### Tuning the minimum direct gap of Cs2O (R-3m) by pressure

We searched for the pressure that brought the minimum direct gap of Cs2O (R-3m) to 2.46 eV, to within 0.03 eV, using r2SCAN calculations in GPAW 26.7.0. Only a fixed set of settings was available for the simulations: 0, 0.5, 1 and 1.5 GPa.

A first calculation at 0 GPa yielded 1.86 eV. An extreme setting opened the search and produced a value below the target. The next step therefore went the only way left, to 1 GPa, where the result was 2.31 eV.

A linear estimate from the last two runs put the target near 1.33 GPa, so the run was made at 1.5 GPa, the closest setting available. It gave 2.47 eV. With that, the target of 2.46 eV was met, and the search stopped.